In this exercise, the Debye temperature of 14 crystals that contain aluminium is calculated one candidate at a time, using PET-OMat-S in UPET, until one comes within 20 K of 341 K. The table below lists the mean atomic mass of each candidate, which is already known.

| candidate | structure | mean atomic mass (u) |
|---|---|---|
| ScAl2N3 | I-4m2 | 23 |
| AlCo4W | F-43m | 74 |
| AlCdAsSe | R3m | 73 |
| ScAl2Ga2N5 | C2/m | 31 |
| AlInFe4B4 | Cmmm | 41 |
| ScAlP2 | P3m1 | 33 |
| Al8CoNi3 | Pm-3m | 38 |
| Al4As2PN | Cm | 38 |
| Al2InAs2N | Imm2 | 55 |
| LaAl2FeO6 | Fm-3m | 34 |
| Al2GaTe2S2 | Pm | 63 |
| Al3GaInSb5 | Pm | 87 |
| Al4SeC2S | I-4 | 30 |
| Al2RuBiO6 | R3 | 46 |

Among crystals that contain aluminium, a higher mean atomic mass has mostly gone with a lower Debye temperature in earlier results. This helps us decide which candidate to try.

1. First, Al2GaTe2S2 is calculated, giving a Debye temperature of 209 K.
2. The value lies below the target, and the next choice is therefore Al2RuBiO6, with a lower mean atomic mass of 46 u. Its result is 487 K.
3. The last two results, joined by a straight line, point to a mean atomic mass near 55 u. We therefore try Al2InAs2N (55 u), the nearest remaining candidate, and obtain 352 K.

That matches the target of 341 K within the tolerance, and the search is complete after three runs.